Search for the strain along [111] under uniaxial stress that brings the volume per atom of ZnO (zinc blende) to 11.56 Å³, within 0.01 Å³, using PBEsol+D3(BJ) calculations in SIESTA. Possible settings for the runs: -4.5, -3, -1.5 and 0 % only.

Starting at -3 % gives 11.49 Å³. 0 % next, because the value is too low and stretching a crystal usually gives it more volume. Result: 11.60 Å³. A straight line through the last two runs reaches the target at about -1.1 %. Nearest available setting is -1.5 %, which gives 11.56 Å³. This is close enough to 11.56 Å³, so the search ends here, after three runs.